Among 15 crystals of three elements, one with a minimum direct gap within 0.2 eV of 4.2 eV is sought. Calculations are performed with r2SCAN in GPAW for a single candidate at a time. Earlier calculations provide the volume per atom for every candidate, as given in the following table.

| candidate | structure | volume per atom (Å³) |
|---|---|---|
| BaCd2As2 | P-3m1 | 27.8 |
| Si6GeC5 | P31m | 11.8 |
| MgPbS2 | I4/mcm | 21.9 |
| SrCd3F8 | Pm-3m | 13.8 |
| ZrHfO4 | I-4m2 | 14.2 |
| MgCN2 | R-3m | 10.9 |
| Pb2TeS | Cm | 31.7 |
| BeSO4 | I-4 | 11.7 |
| BaGe6N8 | Imm2 | 13.9 |
| Rb3ScCl6 | Fm-3m | 33.7 |
| Cd2SeS | R-3m | 21.5 |
| K4HgP2 | R-3m | 35.5 |
| MgCd2O3 | P3m1 | 14.8 |
| Cd2SeS | Pmn2_1 | 27.0 |
| HfSiS4 | I4_1/amd | 20.9 |

Earlier results for crystals of three elements show that those with a larger volume per atom mostly have a smaller minimum direct gap. This guides the choice of candidates.

1. The first calculation, for Pb2TeS, gives 1.0 eV.
2. Since the result is too low, the search moves to a smaller volume per atom. The candidate HfSiS4, whose volume per atom is 20.9 Å³, gives 2.2 eV.
3. The value is below the target. A smaller volume per atom is therefore sought, and SrCd3F8 (13.8 Å³) is calculated next, giving 4.3 eV.

Accordingly, this is the crystal sought, and the search is concluded.